This search asks which of 8 crystals of space group P-6 reaches an elastic constant C13 of 181.40 GPa, within 2.00 GPa. The elastic constant C13 is computed for a single candidate at each step, with PBEsol in the unnamed code.

Earlier calculations give the formation energy of each candidate, listed below.

| candidate | formation energy (eV/atom) |
|---|---|
| TaNbMoP3 | -0.96 |
| NbVN2 | -1.29 |
| TaNbC2 | -0.11 |
| Ta2MoN3 | -0.97 |
| TaWMoP3 | -0.77 |
| Ta2VN3 | -1.24 |
| TaNbVN3 | -1.24 |
| TiTaVN3 | -1.33 |

Earlier results for crystals of space group P-6 show that those with a higher formation energy mostly have a higher elastic constant C13. We use this to guide the choice.

The search begins with TaNbC2, which gives 208.70 GPa. With the result above the target, the next choice is TaWMoP3, which has a lower formation energy of -0.77 eV/atom. Its result is 180.29 GPa. This crystal is the one we were looking for, and the search stops here.